The question addressed was which of 12 crystals that contain cerium attains a bulk modulus of 129 GPa, within 4 GPa. The bulk modulus was calculated successively for single candidates, using PBE with VASP 6.6.1.

The formation energy of each candidate is known from earlier calculations and is listed below.

```
candidate   structure  formation energy (eV/atom)
CeCuGeH         P-3m1                     -0.5669
CeO2           rutile                     -3.3523
CeCuSiH         P-3m1                     -0.5523
CeNi2SiGe        I4mm                     -0.7353
CeB6            Pm-3m                     -0.5152
CeO2         I4_1/amd                     -3.3431
BaCeO2F2          R3m                     -3.4912
CeZr3      Cu3Au type                      0.1179
Ce3ZrO8         Pm-3m                     -3.4195
CeCuSnH         P-3m1                     -0.4583
CeZr3O8         Pm-3m                     -3.3759
CeO2         fluorite                     -3.4711
```

Among crystals that contain cerium, a higher formation energy has mostly been found together with a lower bulk modulus in earlier results. The choice of the next candidate is guided by this. For CeO2 (fluorite), calculated first, the result was 174 GPa. The value exceeds the target. Accordingly, CeNi2SiGe, whose formation energy is higher at -0.7353 eV/atom, was calculated next and yielded 125 GPa. The target of 129 GPa is thus met within the tolerance, and the search is concluded after two runs.